The aim here is to find the strain along [001] under uniaxial stress that gives MnCoPd3Pt3 (P-4m2) a mean nearest-neighbour distance of 2.7299 Å, within 0.0010 Å. I ran the calculations with PBE in the unnamed code. The settings are limited to -3.6, -2.4, -1.2 and 0 %, so any run has to use one of them.

The first run, at 0 %, gave 2.7431 Å. At this point the result was too high. It is known that stretching a crystal usually moves its atoms apart, and that told me which side to search on. The next setting was -2.4 %, with a result of 2.7294 Å. Since this lies within the tolerance, no further runs were needed. The search took two runs in total.